Here the task is to find the biaxial strain in the (11-20) plane that brings the strain normal to the plane of Cu (hcp) to 2.79 %, with a tolerance of 0.20 %. The runs are done with ADP in LAMMPS. My calculations are limited to the following settings: -2.4, -1.2, +1.2 and +2.4 %.

Starting at +1.2 %, I find -1.10 %.

Since the value is too low and a crystal that is stretched in a plane usually gets thinner across it, I shift to -2.4 %. The result there is 2.84 %.

This is close enough to the target of 2.79 %, and the search ends after two runs.